We seek, among 13 crystals that contain phosphorus, a crystal whose transverse speed of sound equals 4.6 km/s to within 0.1 km/s, calculating the transverse speed of sound of each candidate in turn with the unnamed plane-wave code using PBEsol.

For all candidates the mean atomic mass is available in advance, as the following table shows.

\begin{tabular}{lr}
\hline
candidate & mean atomic mass (u) \\
\hline
AlGaP2O8 (C2) & 23.89 \\
AlGa3PN3 (P3m1) & 38.64 \\
AlGa2In3P6 (P3m1) & 58.06 \\
BPO4 (I-4) & 17.63 \\
Cd2Si2AsP3 (C2) & 56.10 \\
In4AsP3 (P3m1) & 78.39 \\
Ga2In3As3P2 (R3m) & 77.06 \\
In3AsP2 (Imm2) & 80.22 \\
Mg3SiGe2P3N3 (P31m) & 31.77 \\
CuAgSi4P6 (Cm) & 39.13 \\
W2P3 (P-6m2) & 92.12 \\
AlIn4As2P3 (R3m) & 72.90 \\
Cu3AgGe4P4S4 (R3m) & 52.57 \\
\hline
\end{tabular}

The choice of candidates was guided by earlier results for crystals that contain phosphorus, in which a higher mean atomic mass is mostly accompanied by a lower transverse speed of sound. The first candidate is In3AsP2, whose transverse speed of sound comes out as 2.4 km/s. Too low a result leads next to BPO4, whose mean atomic mass of 17.63 u is lower, and the calculation gives 4.7 km/s. This value matches the target of 4.6 km/s within the tolerance, so this crystal is the one sought.